The aim of this search is the share of Co replaced by Cu that brings the lattice parameter a of Co3S4 (Fd-3m) to 9.50 Å within 0.02 Å. All runs use PBEsol in VASP. I can only run calculations at the following settings: 0, 33.3, 66.7, 83.3 and 100 %.

At 100 % I get 9.63 Å. Since the first value, taken at one end of the available settings, was too high, the remaining candidates all lie on a single side. Next comes 83.3 %, and it gives 9.57 Å. From a straight line through the two most recent points, the target should be near 64 %. Running at 66.7 %, the closest available setting, gives 9.49 Å. This result lies within the tolerance, and I ended the search at this point.